**The elastic constant C12 of crystals with the cubic Laves structure and the choice of a crystal**

Which of 12 crystals with the cubic Laves structure reaches an elastic constant C12 of 83.4 GPa, within 3.0 GPa? Each candidate is calculated in turn with PBE in VASP 6.6.1.

The table below lists the mean nearest-neighbour distance of every candidate, taken from earlier calculations.

```json
[
  {"candidate": "CaPt2", "mean nearest-neighbour distance (Å)": 2.88},
  {"candidate": "ZrZn2", "mean nearest-neighbour distance (Å)": 2.77},
  {"candidate": "KPb2", "mean nearest-neighbour distance (Å)": 3.60},
  {"candidate": "LaAl2", "mean nearest-neighbour distance (Å)": 3.05},
  {"candidate": "CsHg2", "mean nearest-neighbour distance (Å)": 3.65},
  {"candidate": "MgW2", "mean nearest-neighbour distance (Å)": 2.84},
  {"candidate": "NbZn2", "mean nearest-neighbour distance (Å)": 2.67},
  {"candidate": "CaNi2", "mean nearest-neighbour distance (Å)": 2.69},
  {"candidate": "CaAl2", "mean nearest-neighbour distance (Å)": 3.00},
  {"candidate": "HfZn2", "mean nearest-neighbour distance (Å)": 2.75},
  {"candidate": "CaPd2", "mean nearest-neighbour distance (Å)": 2.89},
  {"candidate": "LiPt2", "mean nearest-neighbour distance (Å)": 2.78}
]
```

Since earlier results for crystals with the cubic Laves structure mostly pair a larger mean nearest-neighbour distance with a lower elastic constant C12, the search is steered accordingly.

The search starts with ZrZn2, which gives 69.7 GPa. This result is too low, so a crystal with a smaller mean nearest-neighbour distance is taken next: CaNi2, with a mean nearest-neighbour distance of 2.69 Å. It gives 68.1 GPa. Against expectation from the mean nearest-neighbour distance, the result for CaNi2 lies further from the target. Further candidates follow. Since the result is too low, NbZn2 is taken next, with its smaller mean nearest-neighbour distance of 2.67 Å. It gives 81.5 GPa. This is the crystal in question, and no further candidates need be examined.